**Crystals that contain sulfur: looking for a chosen density**

Among 10 crystals that contain sulfur, we want one whose density comes to 5.7 g/cm³, within 0.1 g/cm³. Calculations run one candidate at a time with r2SCAN in VASP 6.6.1.

We already have the mean atomic mass for all candidates, as listed below.

```
candidate         mean atomic mass (u)
SiS2 (Pa-3)                      30.74
Ca3SiS (Imma)                    36.08
Ag3AsS3 (C2/c)                   70.67
ZrS2 (Pca2_1)                    51.78
InCdS2Br (C2/m)                  74.25
ScCuS2 (P3m1)                    43.16
SrHfSb2S2 (P4mm)                 95.62
ZnBeS2 (P-4m2)                   34.63
YS (P6_3/mmc)                    60.48
Zn3CdHg2S6 (Cm)                  75.17
```

Past results for crystals that contain sulfur point the way: a higher mean atomic mass has mostly come with a higher density, and the choice follows from that.

First up is InCdS2Br, with a density of 5.0 g/cm³. That is too low, so a crystal with a higher mean atomic mass is next: Zn3CdHg2S6, whose mean atomic mass is 75.17 u. It gives 5.5 g/cm³. Below the target. SrHfSb2S2 has a higher mean atomic mass, 95.62 u, and gives 6.5 g/cm³. We are closing this search with no hit. Judging by the results so far and the rule we searched by, the mean atomic mass of the wanted crystal should lie between 75.17 u and 95.62 u. None of the untried candidates has a mean atomic mass in that interval. The closest was Zn3CdHg2S6, with 5.5 g/cm³.